# Finding a target minimum direct gap among crystals that contain oxygen

We search 13 crystals that contain oxygen for a minimum direct gap of 2.955 eV, within 0.200 eV. Each candidate is calculated in turn with LDA in CP2K. All structures were first relaxed with PBEsol. The calculations here used those structures.

Each candidate is listed below with its known mean atomic mass.

| candidate | structure | mean atomic mass (u) |
|---|---|---|
| CaMgO4 | P2_1/c | 21.4 |
| In2O3 | Ia-3 | 55.5 |
| AlAsO4 | P3_121 | 27.7 |
| NaYGe2O6 | P4/mmm | 35.3 |
| K2Na2I2O | I4/mmm | 56.3 |
| In2O3 | Pnma | 55.5 |
| Sc3InO6 | Pc | 34.6 |
| Sc2Si2O7 | C2/m | 23.5 |
| Ti3SiO8 | C2 | 25.0 |
| In2Cd3GeO8 | Cm | 54.8 |
| PbTiO3 | P4mm | 60.6 |
| YIn3O6 | R3 | 52.9 |
| CaCO3 | R-3c | 20.0 |

The choice follows a trend seen in earlier results for crystals that contain oxygen. Those with a higher mean atomic mass mostly have a smaller minimum direct gap.

The search begins with CaCO3, which gives a minimum direct gap of 5.058 eV.

Too high. The next candidate should have a higher mean atomic mass. NaYGe2O6, at 35.3 u, gives 1.807 eV.

A linear estimate from the last two results points to a mean atomic mass near 29.9 u. The closest remaining candidate is AlAsO4 (27.7 u). Its result is 3.952 eV.

The last two results suggest, on a straight line, a mean atomic mass of about 31.2 u. So Sc3InO6 comes next, with 34.6 u. It gives 3.700 eV.

The search aimed at 2.955 eV. From the results and the guiding rule, the mean atomic mass of the wanted crystal should fall between 34.6 u and 35.3 u. No untried candidate lies there. The value for Sc3InO6, 3.700 eV, came closest. The search therefore ended without a result.